### Finding the pressure that gives FeB4 (Pnnm) a chosen lattice parameter b

At which pressure does the lattice parameter b of FeB4 (Pnnm) come to 5.2492 Å, within 0.0020 Å? I used r2SCAN calculations in VASP 6.6.1 to find out. I can only run the calculation at the following settings: 0, 2.5, 5, 7.5 and 10 GPa.

At 0 GPa, the first run gives 5.2539 Å. So far the value is too high. Since pressure usually shortens the lattice parameters, I moved to 5 GPa, which gives 5.2370 Å.

A straight line through the last two runs reaches the target at about 1.4 GPa. The nearest setting available is 2.5 GPa, which gives 5.2455 Å. I stopped without a setting that matches. The target, 5.2492 Å, falls between the results at 0 GPa and 2.5 GPa, which are adjacent, and neither is close enough. The nearest result belongs to 2.5 GPa and is 5.2455 Å. Joining the two results by a straight line, I estimate that 5.2492 Å would be reached at about 1.4 GPa.